The search covers 9 elemental crystals, and ends when a candidate with a Young's modulus of 21.9 GPa, within 3.0 GPa, is found. Each PBE+D3 calculation is done in CP2K.

The candidates and their mean nearest-neighbour distance, taken from earlier calculations, are shown below.

| candidate | structure | mean nearest-neighbour distance (Å) |
|---|---|---|
| Sn | I4/mmm | 3.349 |
| Se | P3_121 | 2.448 |
| Al | fcc | 2.831 |
| As | Pm-3m | 2.722 |
| Ge | diamond | 2.489 |
| As | C2/m | 2.717 |
| Te | P3_121 | 2.946 |
| Cu | fcc | 2.531 |
| Te | P4/mmm | 3.161 |

Earlier results for elemental crystals show that those with a larger mean nearest-neighbour distance mostly have a lower Young's modulus, which guides the choice of candidate.

1. First, Se is calculated: 34.7 GPa.
2. The value is above the target. The next candidate has a larger mean nearest-neighbour distance: Cu, at 2.531 Å, which gives 169.6 GPa.
3. For Cu the result moves away from the target, which shows that the mean nearest-neighbour distance does not decide everything. As the result is too high, the search moves to a larger mean nearest-neighbour distance, choosing Sn (3.349 Å). This gives 23.1 GPa.

At 23.1 GPa, Sn falls within the tolerance, and the search ends after three runs.